We search among 10 crystals of space group Pmmm for one whose band gap equals 4.19 eV to within 0.05 eV. Each candidate is calculated in turn, using PBE0 in VASP. The structures used here were not relaxed with the same method but had been relaxed beforehand with r2SCAN. We already have the mean atomic mass for all candidates, and it is listed below.

| candidate | mean atomic mass (u) |
|---|---|
| TiSi2SnO8 | 29 |
| BaZrHfPbO6 | 71 |
| TiSiO4 | 23 |
| HfTiO4 | 48 |
| BaSrZrTiO6 | 46 |
| ZrTiO4 | 34 |
| BaSrHfTiO6 | 55 |
| ZrHf2TiO8 | 52 |
| BaSrTiSnO6 | 49 |
| SnSiO4 | 35 |

The choice of candidates is guided by what earlier results show for crystals of space group Pmmm, namely that those with a higher mean atomic mass mostly have a larger band gap. Our first calculation is for SnSiO4, and it returns a band gap of 4.42 eV. That result is too high, so a crystal with a lower mean atomic mass comes next: TiSi2SnO8, whose mean atomic mass is 29 u. It gives 3.72 eV. A straight line through the last two results puts the target at a mean atomic mass of about 33 u. Of the candidates left, ZrTiO4 comes nearest, at 34 u, and it gives 4.16 eV. This is within the tolerance around the target of 4.19 eV, so the crystal sought has been found.